This exercise finds the strain along [001] under uniaxial stress giving SnPbSeS (Pmm2) a volume per atom of 25.88 Å³, within 0.03 Å³. All runs are PBEsol calculations in GPAW. The calculations can be set up for the following settings and no others: -4.5, -3, -1.5 and 0 %.

At 0 %, the first calculation yields 26.41 Å³. It is known that stretching a crystal usually gives it more volume. The value so far is too high, so the next run uses −3 %, with a result of 26.06 Å³.

Fitting a straight line to the last two results puts the target near −4.5 %. The run at −4.5 %, the nearest setting, gives 25.88 Å³. The result lies within the tolerance, and the target of 25.88 Å³ is met after three runs.

All runs from this section are collected in the following table in the order they were carried out.

| strain (%) | volume per atom (Å³) |
|---|---|
| 0 | 26.41 |
| −3 | 26.06 |
| −4.5 | 25.88 |